MnFeNiPt (P4mm): which biaxial strain in the (110) plane gave the volume per atom we were after

What we set out to find was the biaxial strain in the (110) plane that brought the volume per atom of MnFeNiPt (P4mm) to 13.238 Å³ within 0.020 Å³, using MACE-MPA-0 calculations in MACE. Only the settings -2.4, -1.6, -0.8 and 0 % are admissible for the calculations.

We started at 0 % and got 13.336 Å³. Since stretching a crystal usually gives it more volume, and our value was too high, we went to -0.8 % next. It came out at 13.240 Å³. That landed within the tolerance, which ended the search.